Biaxial strain in the (0001) plane as a handle on the mean nearest-neighbour distance of GaBSbAs (R3m)

In this exercise, the biaxial strain in the (0001) plane is varied until the mean nearest-neighbour distance of GaBSbAs (R3m) lies within 0.001 Å of 2.270 Å. The mean nearest-neighbour distance is calculated with MACE-MPA-0 in MACE. You may choose from 0, +0.8, +1.6 and +2.4 %, and no other settings are possible.

A first calculation at 0 % yields 2.248 Å. So far the result is too low, and it is known that stretching a crystal usually moves its atoms apart. The search therefore continues with +0.8 % and obtains 2.256 Å. A straight line through the last two runs reaches the target at about +2.20 %. The nearest available setting is +2.4 %, which gives 2.270 Å. That is close enough to 2.270 Å to lie within the tolerance, so the search stops after three runs.